**Biaxial strain in the (0001) plane needed for a chosen minimum direct gap in Si (P6_3/mmc)**

The aim here is to find the biaxial strain in the (0001) plane at which Si (P6_3/mmc) has a minimum direct gap of 1.381 eV, give or take 0.030 eV. Each run uses G0W0@LDA in ABINIT 10.8.3. The geometries come from an earlier relaxation with PBEsol. Runs can be done only at 0, +1.2, +2.4 and +3.6 %, and at no other settings.

Run one is at 0 % and comes out at 1.612 eV. Run one used an extreme setting, and its value was too high. That leaves settings on one side only, and +2.4 % comes next, giving 1.157 eV.

The last two runs, joined by a straight line, suggest about +1.2 %. At +1.2 %, the nearest setting on offer, the result is 1.385 eV. That is within tolerance of the target, so the search stops here after three runs.